Screening crystals that contain tungsten by mean nearest-neighbour distance

This search goes through 13 crystals that contain tungsten one at a time, calculating the mean nearest-neighbour distance with r2SCAN in the unnamed plane-wave code, until one reaches 2.6043 Å within 0.0300 Å.

For all candidates the mean atomic mass is already available:

```
candidate,structure,mean atomic mass (u)
TiWCN,P4/mmm,64
ZrTiWSi6,P2,55
TaW,Cmmm,182
Ta2WN3,P-6m2,98
W7Mo,Pm-3,173
AgW,CsCl type,146
Ta3W,P4/mmm,182
W2Mo,I4/mmm,155
ZrTi2WSi8,Amm2,50
TaWMoP3,P-6,92
TiW2,I4/mmm,139
NiW2B2,Immm,90
Zr2Nb2ReW,C2/m,123
```

Going by earlier results for crystals that contain tungsten, candidates with a higher mean atomic mass should mostly have a larger mean nearest-neighbour distance, so the choice is made on that basis.

We began with Ta2WN3, which gives 2.2065 Å. Since the value falls short, we chose W7Mo, with a higher mean atomic mass of 173 u, and obtained 2.5991 Å. This meets the target of 2.6043 Å, so it is the crystal in question.